The question here is which of 10 single layers has an effective hole mass of 1.5 mₑ, to within 0.1 mₑ. I calculated the effective hole mass of the candidates one after another with LDA, using CP2K. I took the crystal structures from earlier relaxations performed with PBE+D3(BJ).

From earlier calculations, I compiled the minimum direct gap of all candidates, as listed below.

| candidate | minimum direct gap (eV) |
|---|---|
| Sb2Te3 | 0.827 |
| YCl3 | 4.759 |
| ZrBrN | 1.983 |
| Sb2Se3 | 0.793 |
| GaIn5Se5S | 1.621 |
| ZnCd3Se4 | 1.947 |
| ZrSn2S6 | 1.195 |
| Zr2Se3S3 | 0.450 |
| InBi2SbTe4S2 | 0.756 |
| ZnGa2S4 | 1.055 |

Among single layers, a larger minimum direct gap has in earlier calculations mostly gone together with a larger effective hole mass, and I relied on this to choose the next candidate.

1. I started the search with YCl3, whose effective hole mass came out as 2.8 mₑ.
2. The result lies above the target, which calls for a smaller minimum direct gap. I took ZnCd3Se4, at 1.947 eV, and its calculation gave 0.6 mₑ.
3. That is too low. Moving to a larger minimum direct gap, I calculated ZrBrN, whose minimum direct gap is 1.983 eV, and found 1.5 mₑ.

The crystal thus meets the criterion, and the search was complete after three runs.